Search among 10 crystals that contain lead for a Fermi velocity of 5.773 ×10⁵ m/s, within 0.300 ×10⁵ m/s. Each Fermi velocity is calculated separately, with PBE in VASP. Before these calculations, the structures were relaxed with PBEsol.

For each candidate the mean atomic mass is available in advance:

```
candidate	structure	mean atomic mass (u)
Ge2SnPb	Pmm2	117.8
GePb	I-4m2	139.9
InPbTe2	P4/mmm	144.3
RuPbAs2	R3m	114.5
MgPb	Pmma	115.8
NaPb	P4/mmm	115.1
MgPbSeC	R3m	80.6
GeSnPbC	P3m1	102.6
Fe2RuPb	Heusler	105.0
HgSnPb2	Cm	183.4
```

The choice rests on earlier results for crystals that contain lead. In these, the mean atomic mass and the Fermi velocity mostly rise together. First candidate: MgPbSeC, giving 2.626 ×10⁵ m/s. Since the result is too low, the next candidate has a higher mean atomic mass. This is Fe2RuPb, with 105.0 u. Its result: 2.886 ×10⁵ m/s. The result is below the target. So the next pick is Ge2SnPb, with a higher mean atomic mass of 117.8 u. It gives 5.695 ×10⁵ m/s. That is close enough to 5.773 ×10⁵ m/s. This crystal is the answer.